Which of 13 crystals that contain tantalum has an effective hole mass of 2.15 mₑ, give or take 0.09 mₑ? To answer this, we calculate the effective hole mass of one candidate after another, using LAK in VASP.

The following table shows the band gap for each candidate, as obtained in earlier calculations.

| candidate | band gap (eV) |
|---|---|
| LaTaO4 (P-4m2) | 2.60 |
| TaRuAs (half-Heusler) | 0.92 |
| LuTaO4 (P2/c) | 4.79 |
| TaSn2BiO6 (R-3) | 2.27 |
| ScTaO4 (P-4m2) | 3.21 |
| Sr2TaBiO6 (R-3) | 3.06 |
| TaAlPb2O6 (P4/mmm) | 2.16 |
| Ba2TaAlO6 (P4/mmm) | 1.43 |
| YTaO4 (Cmmm) | 3.23 |
| TaRuBi (half-Heusler) | 0.72 |
| Ta2O5 (Pmmn) | 3.16 |
| YTaGe2O8 (I-4m2) | 4.16 |
| TaRuP (half-Heusler) | 1.00 |

For crystals that contain tantalum, earlier results suggest that a larger band gap mostly goes with a larger effective hole mass. This trend helps us decide which candidate to try next. The calculation for Sr2TaBiO6, our first candidate, yields 0.52 mₑ. That falls short of the target, so we move to LuTaO4, which has a larger band gap of 4.79 eV. The calculation gives 2.26 mₑ. The result lies above the target. Following the rule of thumb, we pick a crystal whose band gap is smaller, namely YTaGe2O8 (4.16 eV), and obtain 2.77 mₑ. Against our expectation, the result for YTaGe2O8 moved away from the target, a reminder that the band gap is only a rough guide. The search continues. Because the value is above the target, we look for a smaller band gap and take YTaO4 (3.23 eV). Its result is 2.33 mₑ. Since we are above the target, the next candidate should have a smaller band gap. We choose Ta2O5, whose band gap is 3.16 eV, and get 2.21 mₑ. This is the crystal we wanted, found after five runs.